### Searching crystals of space group C2/c for a target shear modulus

We searched 9 crystals of space group C2/c for one with a shear modulus of 123.1 GPa, within 7.0 GPa. Each candidate was calculated in turn with PET-OMat-S in UPET. Earlier calculations provide the formation energy for all candidates. The table lists them.

\begin{tabular}{lr}
\hline
candidate & formation energy (eV/atom) \\
\hline
Hg2As3I & -0.09 \\
Fe4B3 & -0.31 \\
Rb3GaP2 & -0.37 \\
Ta2VC3 & -0.56 \\
HfNbC2 & -0.79 \\
TaNb2C3 & -0.56 \\
VWN2 & -0.70 \\
ScAlInN3 & -0.86 \\
Ni2Pd & 0.03 \\
\hline
\end{tabular}

For crystals of space group C2/c, earlier results show that the shear modulus is mostly lower where the formation energy is higher. The search made use of this.

The first calculation, for Rb3GaP2, gives 4.1 GPa.

The value is too low. The next candidate, ScAlInN3, has a lower formation energy of -0.86 eV/atom and gives 119.4 GPa.

The result lies within the tolerance. This crystal is the one sought for a target of 123.1 GPa, found after two runs.